Which of 9 crystals of space group Amm2 has a mean nearest-neighbour distance of 3.0923 Å within 0.0300 Å? The mean nearest-neighbour distance is calculated with PBEsol in GPAW, one candidate at a time.

Each candidate's mean atomic mass, already known, is listed in the table.

```
candidate    mean atomic mass (u)
NiCu2Ag3Sn2                 93.35
Al5Ni                       32.27
FeCo                        57.39
Ti2Pd3WGe3                  90.75
GeSiO3                      29.74
Li4SiPbP4                   38.69
Ca2ZrTiO6                   31.52
NbWSi4                      64.85
In2IBr                     109.11
```

Among crystals of space group Amm2, a higher mean atomic mass has mostly gone with a larger mean nearest-neighbour distance in earlier results. The choice is guided by this. The search begins with NbWSi4, with a mean nearest-neighbour distance of 2.6098 Å. A higher mean atomic mass should raise the result, so NiCu2Ag3Sn2 (93.35 u) is calculated next, giving 2.6984 Å. Since the result is too low, we turn to a higher mean atomic mass and take In2IBr (109.11 u). It gives 3.0780 Å. It is thus the crystal sought, identified after three runs.